# Searching crystals that contain gallium for a target effective hole mass

Using r2SCAN in VASP 6.6.1, we calculate the effective hole mass of 11 crystals that contain gallium one by one until we find a value within 0.010 mₑ of 0.796 mₑ.

For each candidate we already have the band gap from previous calculations, as listed here:

| candidate | structure | band gap (eV) |
|---|---|---|
| LuGaO3 | cubic perovskite | 3.548 |
| Al3GaSb2As2 | P3m1 | 0.364 |
| AlGa4Sb5 | R3m | 0.509 |
| GaInAs2 | Amm2 | 0.324 |
| Ga2CuPSe2 | I-4m2 | 0.556 |
| GaIn3Hg2Se8 | C2 | 1.106 |
| GaInBP3 | Imm2 | 0.646 |
| AlGaTlP3 | P3m1 | 0.904 |
| Sc5GaN6 | P-6m2 | 1.380 |
| AlGaIn4Sb2P4 | Cm | 0.880 |
| Al2GaInSb2P2 | Cm | 0.343 |

For crystals that contain gallium, previous results indicate that the effective hole mass mostly rises with the band gap: a larger band gap tends to mean a larger effective hole mass. The choice of candidate follows this trend.

Starting with Al2GaInSb2P2, we obtain 0.241 mₑ.

Too low. We move to a crystal with a larger band gap, namely LuGaO3 (3.548 eV), which gives 0.799 mₑ.

This is close enough to the target, and the search among the candidates ends here after two runs.